The question was which of 15 films that contain tin had a surface energy of 0.332 J/m², within 0.040 J/m². I calculated the surface energy for one candidate at a time with PBE in the unnamed code. The table below lists the mean nearest-neighbour distance of each candidate, taken from earlier calculations.

| candidate | crystal structure | film | mean nearest-neighbour distance (Å) |
|---|---|---|---|
| RbTlSnF6(11-20) | P3m1 | 6.2 Å | 2.139 |
| InAuSn(001) | C2/m | 5.8 Å | 2.879 |
| NaSnP(11-20) | P6_3mc | 7.9 Å | 2.666 |
| CuAgSn(001) | I4/mmm | 12.8 Å | 2.738 |
| Sr2HfSnO6(100) | I4/m | 11.5 Å | 2.136 |
| NbSn2(010) | Fddd | 9.9 Å | 2.824 |
| CuAuSn8(100) | C222 | 13.3 Å | 2.744 |
| Si6Ge2SnC3(010) | Cm | 5.4 Å | 2.016 |
| Sn4As3(10-11) | R-3m | 3.6 Å | 2.697 |
| SnPbSe2(11-20) | R-3m | 17.3 Å | 2.853 |
| SnS2(110) | I-42d | 10.9 Å | 2.376 |
| Na6ZnSn2(010) | C2/m | 5.5 Å | 2.881 |
| CdSnTe3(11-20) | R3m | 4.4 Å | 2.861 |
| Si3Ge4Sn2C(010) | Cm | 3.9 Å | 2.228 |
| SnPb4Te2S3(010) | I4mm | 9.3 Å | 2.885 |

In earlier results for films that contain tin, the surface energy was mostly lower when the mean nearest-neighbour distance was larger, which I used to pick the next candidate.

The search began with NbSn2(010), for which I got 1.094 J/m².

That was too high, so I took a crystal with a larger mean nearest-neighbour distance next: SnPb4Te2S3(010), with a mean nearest-neighbour distance of 2.885 Å. It gave 0.130 J/m².

Joining the last two results with a straight line gave about 2.872 Å for the mean nearest-neighbour distance needed. I picked InAuSn(001) (2.879 Å), the nearest one left, and got 0.323 J/m².

That matched the target of 0.332 J/m² within the tolerance, which made this crystal the answer.